Question for this entry: at which biaxial strain in the (0001) plane does the volume per atom of Co3CuAg2 (P3m1) come to 13.57 Å³ (within 0.03 Å³)? I answer it with MACE-MPA-0 runs in MACE 0.3.16. My runs have to be done at one of -1.6, -0.8, 0, +0.8 and +1.6 %.

The first run, at 0 %, gives 13.70 Å³. The current value is too high, and stretching a crystal usually gives it more volume. That points me to -1.6 %, which came out at 13.39 Å³. The last two runs, joined by a straight line, point to about -0.67 %. The closest I can take is -0.8 %, which gives 13.55 Å³. Close enough to 13.57 Å³. Search done.